At which biaxial strain in the (0001) plane does the minimum direct gap of GaInO3 (R3c) come to 3.584 eV, within 0.030 eV? The search answers this with HSE06@PBE calculations in GPAW. A prior relaxation with PBEsol provided the structures for these calculations. Calculations are available only at -3, -1.5, 0, +1.5 and +3 %.

Run 1 is at -1.5 % and gives 3.477 eV. This value is too low. One run does not show which way to go. A second run is therefore made at -3 %. It gives 3.565 eV. This is within the tolerance. The search ends here.